### Adjustment of the heat capacity at 300 K of GaSb (zinc blende) by variation of share of Ga replaced by Al

At which share of Ga replaced by Al does GaSb (zinc blende) attain a heat capacity at 300 K of 23.07 J/(K·mol of atoms), within 0.05 J/(K·mol of atoms)? The question was addressed by a series of PBEsol calculations in VASP. Of all conceivable settings, runs are possible only at 0, 25, 50, 75 and 100 %.

Starting at 25 % gave 23.61 J/(K·mol of atoms).

A value above the target was obtained, and one run alone gives no direction, so 50 % was tried next, with the result 23.35 J/(K·mol of atoms).

Joining the last two results by a straight line puts the target at roughly 77 %. At 75 %, the nearest available setting, the result was 23.08 J/(K·mol of atoms).

With this result inside the tolerance, the search was concluded after three runs.

The runs are summarised below in chronological order.

```
share replaced (%),isobaric heat capacity at 300 K (J/(K·mol of atoms))
25,23.61
50,23.35
75,23.08
```